The question here is which of 10 crystals that contain oxygen has a minimum direct gap of 2.1 eV, within 0.2 eV, where the minimum direct gap is calculated with PBEsol+D3(BJ) in GPAW 26.7.0 one candidate at a time. For each candidate, the formation energy is known from earlier work, and the table below summarises it.

| candidate | structure | formation energy (eV/atom) |
|---|---|---|
| MgSnO2 | I4mm | -1.92 |
| CO2 | Fd-3m | -0.40 |
| ZnSnO2 | I4mm | -1.36 |
| Li2MgGeO4 | C2/m | -2.28 |
| CdSnO2 | I4mm | -1.24 |
| Li2CdGeO4 | C2/m | -1.77 |
| AlHO2 | Pmn2_1 | -2.41 |
| SiO2 | Fd-3m | -2.74 |
| AlHO2 | Pnma | -2.42 |
| AlHO2 | Pmmn | -2.34 |

Since earlier results for crystals that contain oxygen show that those with a higher formation energy mostly have a smaller minimum direct gap, we let the formation energy guide which candidate comes next. The first candidate is ZnSnO2, and its minimum direct gap comes out as 1.3 eV. Below target. A candidate with a lower formation energy is taken: Li2CdGeO4, formation energy = -1.77 eV/atom, giving 2.2 eV. Since the result agrees with the target value, 2.1 eV, within the tolerance, this is the crystal we wanted.